### Screening crystals that contain zirconium by minimum direct gap

Which of 12 crystals that contain zirconium has a minimum direct gap of 5.990 eV, within 0.100 eV? Each candidate is calculated in turn. The calculations use GLLB-SC in GPAW 26.7.0. Relaxation of the structures was done first, with PBE+D3(BJ). For all candidates, the mean atomic mass is known in advance. The values follow.

\begin{tabular}{lr}
\hline
candidate & mean atomic mass (u) \\
\hline
ZrSnS4 (P-3m1) & 56.36 \\
ZrHf3Se4S4 (P3m1) & 89.23 \\
ZrSn2S6 (P-3m1) & 57.89 \\
Zr2Br5Cl3 (P1) & 68.83 \\
ZrHf3S8 (P2/m) & 73.60 \\
ZrHfSe3S (Pm) & 89.78 \\
ZrPbBr2O2 (P4mm) & 81.70 \\
ZrTiI2N2 (Pmm2) & 70.15 \\
ZrHf3Se7S (Cm) & 100.96 \\
ZrS2 (CdI2 type) & 51.78 \\
ZrHfBr8 (P2) & 90.89 \\
ZrCl4 (P2/c) & 46.60 \\
\hline
\end{tabular}

Earlier results cover crystals that contain zirconium. In them, a smaller minimum direct gap usually accompanies a higher mean atomic mass. That trend guides which candidate comes next.

1. A first calculation for ZrHfBr8 gives 4.767 eV.
2. This lies below the target. The search moves to a lower mean atomic mass. The candidate is ZrPbBr2O2 (81.70 u), and it gives 4.454 eV.
3. Against the rule of thumb, ZrPbBr2O2 moved the value away from the target. The mean atomic mass does not settle everything. The search carries on. To raise the value, a candidate with a lower mean atomic mass was selected. Zr2Br5Cl3, with 68.83 u, gave 4.771 eV.
4. The result is below the target. So a crystal with a lower mean atomic mass comes next: ZrSnS4, at 56.36 u. It yields 2.437 eV.
5. The value for ZrSnS4 lies further off than before. Other things besides the mean atomic mass matter. The search proceeds. Since we fell short, the next candidate is ZrCl4, whose mean atomic mass is lower at 46.60 u. It comes out at 6.036 eV.

The match is found. The search ends here, after five runs.